A search among crystals of space group R3m for a chosen longitudinal speed of sound

This section describes a search among 14 crystals of space group R3m for a longitudinal speed of sound of 5.159 km/s, allowing 0.100 km/s. Candidates are calculated one at a time with CHGNet 0.3.0 in the chgnet package.

Before the search begins, the mean atomic mass is known for all candidates. The values are listed below.

```
candidate    mean atomic mass (u)
LuCrFeO4                       50
GaIn3N4                        59
Fe3AsO7                        32
Fe3SbO7                        36
Al2O3                          20
TiZnNi3SiO8                    32
TiZn3NiSiO8                    33
NiBiO3                         63
MgCd2HgO4                      64
ScIn3N4                        56
MgCd2CoO4                      47
MgCd2CuO4                      47
MgZnCd2O4                      47
AlIn3N4                        53
```

For crystals of space group R3m, earlier results indicate that the longitudinal speed of sound is mostly lower where the mean atomic mass is higher. The choice of candidates follows this trend.

For GaIn3N4, the first candidate, the calculation yields 4.696 km/s. Since the value is too low, we choose ScIn3N4, which has a lower mean atomic mass of 56 u. The calculation yields 4.864 km/s. From a straight line through the two latest results, the target should be near a mean atomic mass of 51 u. The nearest candidate left is LuCrFeO4, at 50 u, with a result of 5.064 km/s. This value lies within the tolerance of the target, so this crystal is the one we were looking for.